Using VASP 6.6.1 with TPSS, we calculate the minimum direct gap of 14 crystals that contain aluminium one at a time, until one reaches 1.95 eV within 0.10 eV. All structures had first been relaxed with PBEsol, and the calculations were then done on those structures. For every candidate the mean atomic mass is known in advance, as listed below.

\begin{tabular}{lrr}
\hline
candidate & structure & mean atomic mass (u) \\
\hline
AlIn3As4 & R3m & 84 \\
AlGa7N8 & P-4m2 & 39 \\
AlGa3O6 & Cm & 33 \\
Al2GaSb2As & I-4m2 & 74 \\
AlPO4 & I-4 & 20 \\
AlGa2InO6 & Cm & 38 \\
Al4Bi2O9 & Pbam & 45 \\
MgAl4GeN6 & Cm & 24 \\
Sr2TaAlO6 & P4/mmm & 48 \\
Al5As2P3 & R3m & 38 \\
Al4Sb3As & Cm & 69 \\
Sc3Al2N5 & I4/mmm & 26 \\
SrTiAl2O6 & P4/mmm & 29 \\
AlIn2N3 & P-3m1 & 50 \\
\hline
\end{tabular}

The choice is guided by what earlier results show for crystals that contain aluminium. Within this group, a higher mean atomic mass mostly comes with a smaller minimum direct gap.

The calculation for AlIn3As4 comes first and gives 0.23 eV. That lies below the target, so we look for a lower mean atomic mass. The choice is Al4Sb3As, whose mean atomic mass is 69 u, and the result is 1.01 eV. A linear estimate gives a mean atomic mass of about 51 u. Among the remaining candidates, AlIn2N3 comes closest at 50 u. It gives 1.21 eV. We are below the target, and a crystal with a lower mean atomic mass comes next: AlGa2InO6, at 38 u. Its result is 2.10 eV. From a linear estimate based on the last two runs, the target should lie at a mean atomic mass near 40 u. The closest candidate left is AlGa7N8, with 39 u. Its result is 1.91 eV. That matches the target of 1.95 eV, so this is the crystal we wanted, and the search is complete after five runs.